Target: a basal-plane product of resistivity and mean free path of 11.74 ×10⁻¹⁶ Ω m² ± 0.03 ×10⁻¹⁶ Ω m² for Ti (hcp). Parameter varied: pressure. Method: PBEsol, VASP. No setting other than 0, 3, 6, 9 and 12 GPa can be used in the runs.

The first run is made at 0 GPa and gives 12.28 ×10⁻¹⁶ Ω m². The first run used an end setting of the range and its result was too high, so only settings on one side remain. The next is 3 GPa, which gives 12.12 ×10⁻¹⁶ Ω m². Estimate (straight line through the last two runs): about 10.1 GPa. Next run at 9 GPa, nearest available. Result: 11.93 ×10⁻¹⁶ Ω m². Drawing a straight line through the two latest results puts the target near 15.0 GPa, so the next run is at 12 GPa. It gives 11.74 ×10⁻¹⁶ Ω m². With this result inside the tolerance, the search is concluded.

Each of the runs described is set out in the table that follows, in the order performed.

```
pressure (GPa)	basal-plane product of resistivity and mean free path (×10⁻¹⁶ Ω m²)
0	12.28
3	12.12
9	11.93
12	11.74
```